## Finding the pressure that gives Ga2Ge2Se5 (P-3m1) the wanted density

For Ga2Ge2Se5 (P-3m1), the density should come to 5.770 g/cm³, within 0.030 g/cm³, and the task is to find the pressure that does this. Calculations are made with rev-vdW-DF2 in CP2K 2026.2. For reference, the settings that can be run are 0, 2, 4 and 6 GPa. Values in between cannot be computed directly.

Starting at 0 GPa, the calculation gives 5.519 g/cm³. So far the result is too low. It is known that pressure raises the density. That points to 2 GPa as the next setting, and it gives 5.750 g/cm³. That is close enough to the target of 5.770 g/cm³, and the search stops after two runs.